**Finding a target band gap among crystals of space group P6_3/mmc**

Among 10 crystals of space group P6_3/mmc, we looked for one with a band gap of 0.42 eV, within 0.10 eV. The band gap was calculated with PBE in ABINIT, candidate by candidate. We already had the mean atomic mass of all candidates. Here it is.

```
candidate  mean atomic mass (u)
LiCuH2                       18
YAlRu3Si                     75
CaHCl                        26
ReB2                         69
CaHBr                        40
CaHI                         56
TiZn2                        60
Ag                          108
Li3N                          9
NaBiO2                       66
```

Earlier results for crystals of space group P6_3/mmc showed a pattern. Those with a higher mean atomic mass mostly had a smaller band gap. This guided the choice. The search began with YAlRu3Si, which gave 0.00 eV. The value fell short, so we moved to a lower mean atomic mass. NaBiO2, at 66 u, gave 0.39 eV. NaBiO2 met the target with 0.39 eV. We stopped after two runs.